We search 10 crystals that contain oxygen for a volume per atom of 12.851 Å³, with a tolerance of 0.300 Å³, calculating one candidate at a time with rVV10 in the unnamed plane-wave code. Each candidate is listed below together with its mean atomic mass, which is known in advance.

```
candidate  structure  mean atomic mass (u)
CrMo3O12          Pm                 33.24
FeClO           P2/c                 35.76
LiCoH4O4         P-1                 13.39
ZnHgSn2O4     P4/nmm                 70.92
SnO2       CdI2 type                 50.24
ZnPb3O4       P4/mmm                 93.87
NaCa2OsO6      Fm-3m                 38.94
Sn2Sb2O5       P-3m1                 62.33
CrH2O2        Cmc2_1                 17.20
CdCuPb2O4       I4mm                 81.79
```

For crystals that contain oxygen, previous calculations suggest that the mean atomic mass and the volume per atom tend to rise together. We choose the next candidate on that basis.

We start with ZnPb3O4. Its volume per atom is calculated to be 17.550 Å³. To bring the value down, we pick a crystal with a lower mean atomic mass: Sn2Sb2O5, at 62.33 u. This gives 16.561 Å³. Too high. A lower mean atomic mass should help, so CrMo3O12 is next, with a mean atomic mass of 33.24 u. It gives 12.669 Å³. This crystal meets the requirement, so no further candidates need to be checked.